Screening crystals that contain gallium for a given band gap

The aim is to find, among 8 crystals that contain gallium, a crystal with a band gap of 0.22 eV, to within 0.05 eV. Each candidate is calculated in turn with LDA in GPAW. The geometries come from an earlier relaxation with r2SCAN+D3(BJ).

Known values of the mean atomic mass for the candidates:

| candidate | structure | mean atomic mass (u) |
|---|---|---|
| GaTe | R3m | 98.66 |
| Ga3InSe4 | P3m1 | 79.98 |
| Ga3InS4 | P3m1 | 56.53 |
| GaB3PN3 | Pmm2 | 21.89 |
| GaInSe2 | P-3m1 | 85.62 |
| GaIn5Se6 | Cm | 93.14 |
| GaS | P-6m2 | 50.89 |
| Ga2TeSe | R3m | 86.50 |

Within crystals that contain gallium, earlier results link a higher mean atomic mass to a smaller band gap in most cases. I let this steer the search.

The first candidate is GaS, and its band gap comes out as 1.50 eV. Above the target, so the next candidate should have a higher mean atomic mass. GaTe, at 98.66 u, gives 0.25 eV. It matches the target of 0.22 eV, and I stop after two runs.